Among 11 crystals that contain antimony, a crystal with a maximum zone-centre phonon frequency without LO shift of 808.5 cm⁻¹, within 30.0 cm⁻¹, is sought. Each maximum zone-centre phonon frequency without LO shift comes from a SevenNet-l3i5 calculation in SevenNet 0.13.0, done one candidate after another. From earlier calculations, the mean nearest-neighbour distance is known for every candidate:

| candidate | structure | mean nearest-neighbour distance (Å) |
|---|---|---|
| K3Sb | P6_3/mmc | 3.5642 |
| LaSb3O9 | C222_1 | 1.9235 |
| Ga6InSb5P2 | R3m | 2.5623 |
| GeSb2Se4 | I-4m2 | 2.8349 |
| AlGa2Sb2As | P3m1 | 2.5853 |
| Ga3Sb2P | Imm2 | 2.4885 |
| Sr3Si2Sb4 | C2/c | 2.7951 |
| Mn3FeSb4 | P2/m | 2.6658 |
| TaSbO5 | C2/m | 1.9482 |
| Fe3Sb | Cu3Au type | 2.6815 |
| In4Sb3As | P-4m2 | 2.8105 |

Earlier results for crystals that contain antimony show that those with a larger mean nearest-neighbour distance mostly have a lower maximum zone-centre phonon frequency without LO shift, and this guides the choice. In4Sb3As is the first candidate. Its maximum zone-centre phonon frequency without LO shift is 189.5 cm⁻¹. LaSb3O9 follows, as its mean nearest-neighbour distance of 1.9235 Å is smaller and the last result was too low. The result is 803.7 cm⁻¹. This matches the target of 808.5 cm⁻¹ within the tolerance, and after two runs the crystal sought has been found.